## Finding the share of Hf replaced by Ti at which HfN (rock salt) has the desired lattice parameter c

Calculations with PBEsol, run in VASP, are used to find the share of Hf replaced by Ti that gives HfN (rock salt) a lattice parameter c of 4.361 Å within 0.020 Å. The available settings are limited to 0, 33.3, 66.7 and 100 %, and no runs can be made at other values.

The first run, at 100 %, gives 4.204 Å. The first value, obtained at the extreme setting, falls short of the target. Only one side is left open, and the next run, with 33.3 %, gives 4.413 Å. The target lies between the results at 33.3 % and 100 %, so the next run is at 66.7 %, between the two. It gives 4.319 Å. No setting meets the tolerance. The target of 4.361 Å lies between the results for 33.3 % and 66.7 %, which are neighbouring settings, but neither result is close enough. The closer of the two is 66.7 %, with 4.319 Å. A straight line between the two results reaches the target at about 52 %.